### Finding the share of Cd replaced by Hg that gives Cd4Te3Se (Cm) a chosen Young's modulus

For Cd4Te3Se (Cm), we search for the share of Cd replaced by Hg that gives a Young's modulus of 48.7 GPa, within 0.6 GPa, using Stillinger-Weber as implemented in LAMMPS 22 Jul 2025. We compute this quantity only at 25, 50, 75 and 100 %.

We start at 25 % and obtain 52.6 GPa.
Because the first run sits at an extreme setting and its value exceeds the target, every remaining candidate lies on one side. The next run uses 50 % and yields 48.6 GPa.
The result meets the tolerance, and no further runs are needed.